### Progress on adjusting pressure to bring the lattice parameter c of ReMo3S8 (P-6m2) to a target value

The question for ReMo3S8 (P-6m2) is at which pressure its lattice parameter c reaches 24.15 Å, within 0.07 Å. We answer it with r2SCAN+D3(BJ)-ATM calculations in the unnamed code. The available settings are 0, 1.5, 3 and 6 GPa, and any answer must come from this list.

The first run, at 0 GPa, gives 24.73 Å. Our current value was too high. Physics helps here: pressure usually shortens the lattice parameters. That fixes the side of the next setting, 3 GPa, and the run there gave 23.80 Å.

Drawing a straight line through the last two results puts the target at roughly 1.9 GPa. The next run was therefore at 1.5 GPa, the nearest available setting, and gives 24.17 Å. That result falls inside the tolerance, and the search ends after three runs.

The table below lists all runs described above, in the order in which they were made.

```
pressure (GPa)	c (Å)
0	24.73
3	23.80
1.5	24.17
```